The question is at which pressure the minimum direct gap of Ba2PbO4 (I4/mmm) reaches 1.743 eV, within 0.040 eV. Calculations with LDA (VWN) in FLEUR answer it. The structures used here were not relaxed with the same method. Their relaxation had been done with PBE. The available settings are limited to 0, 5, 10, 15 and 20 GPa.

At 0 GPa, the first run gives 1.485 eV. The first run was made at a setting at one end of the range, and its value was too low, so only settings on one side remain. The next run therefore uses 5 GPa, which gives 1.740 eV. The result falls inside the tolerance. The search is complete.